Which of 11 crystals of space group P2/m has a minimum direct gap of 2.8 eV, within 0.1 eV? To find out, the minimum direct gap is calculated with HSE06@PBE in GPAW 26.7.0, one candidate at a time. The atomic positions and cell shapes were taken from PBE+D3(BJ) relaxations done beforehand.

What is known in advance is the mean atomic mass of each candidate, given in the following table.

| candidate | mean atomic mass (u) |
|---|---|
| CaMgCd2Cl8 | 48 |
| BiSbTe3 | 143 |
| AgAsH4O4 | 25 |
| W2Se3S | 106 |
| TaSbBr8 | 94 |
| MgZnBr4 | 68 |
| TaAsBr8 | 90 |
| PtSnS4 | 74 |
| TaBiBr8 | 103 |
| ZrHfS4 | 66 |
| TaPBr8 | 85 |

Earlier results for crystals of space group P2/m show that those with a higher mean atomic mass mostly have a smaller minimum direct gap. This guides the choice of the next candidate.

We begin with TaAsBr8. Its minimum direct gap comes out as 1.3 eV. The result lies below the target. We move to a crystal with a lower mean atomic mass, CaMgCd2Cl8 (48 u), and get 5.1 eV. A straight-line estimate from the last two runs calls for a mean atomic mass of around 73 u. Next comes PtSnS4, the nearest remaining candidate at 74 u, which gives 1.7 eV. The last two results, taken along a straight line, suggest a mean atomic mass of about 66 u. Among the remaining candidates, ZrHfS4 with 66 u lies closest. Its result is 1.8 eV. After four runs, the search stops here. The pattern in the data, together with the rule behind the search, places the wanted mean atomic mass somewhere between 48 u and 66 u. None of the remaining candidates lies in that interval, and the best result so far is 1.8 eV, for ZrHfS4.